The question is which share of Al replaced by Ga gives AlAgS2 (P3m1) a shear modulus of 26.65 GPa, to within 0.70 GPa. I answered it with r2SCAN calculations in VASP 6.6.1. Runs are only available at 0, 33.3, 66.7 and 100 %.

I started at 100 % and got 20.67 GPa. 33.3 % comes next, because the first run sat at the limit of the settings and fell short, leaving only one side. It gives 31.18 GPa. The last two runs, joined by a straight line, put the target near 62 %. The closest available, 66.7 %, gives 26.23 GPa. That meets the target of 26.65 GPa within the tolerance, so no further runs are needed.